Among 13 crystals that contain aluminium we look for a crystal whose density is 5.134 g/cm³ to within 0.080 g/cm³. Each candidate is calculated separately with PET-MAD-S 1.6, using UPET. For all candidates the mean atomic mass is known in advance:

```
candidate           mean atomic mass (u)
AlIn3As4 (Amm2)                       84
AlGaIn2Se6 (R3)                       80
Li6Mg5Al (P3m1)                       16
ScAl3C3 (P6_3/mmc)                    23
AlGaIn4As5P (Cm)                      80
ScAlB2N4 (P3m1)                       19
ScAl2Ga3N6 (P31m)                     33
Sr2VAlO6 (Fm-3m)                      35
AlAs (wurtzite)                       51
Al2GaAs3 (Imm2)                       58
Al4GaSb3P2 (R3m)                      60
Al2GaN3 (I-4m2)                       28
LiAlO2 (R-3m)                         16
```

Earlier results for crystals that contain aluminium show that those with a higher mean atomic mass mostly have a higher density. This guides the choice of candidates. First, Al4GaSb3P2 is calculated, with a density of 3.928 g/cm³. The last value is too low. Choosing a higher mean atomic mass leads to AlIn3As4, with a mean atomic mass of 84 u, which gives 5.170 g/cm³. This crystal is the one sought, and the search ends.